Finding the biaxial strain in the (010) plane at which PtIrSiGe (Pm) reaches a target density

At what biaxial strain in the (010) plane is the density of PtIrSiGe (Pm) equal to 13.169 g/cm³, within 0.020 g/cm³? We answer with rev-vdW-DF2 runs in CP2K. Runs are possible only at -1.5, -0.75, 0, +0.75 and +1.5 %.

Run 1, at 0 %, gives 12.949 g/cm³. The value is too low. We know that stretching a crystal usually lowers its density, so -0.75 % is the setting to try, and it yields 13.051 g/cm³. The last two runs, joined by a straight line, meet the target at about -1.62 %. At -1.5 %, the nearest setting, the result is 13.156 g/cm³. This lies within the tolerance, so the search ends after three runs.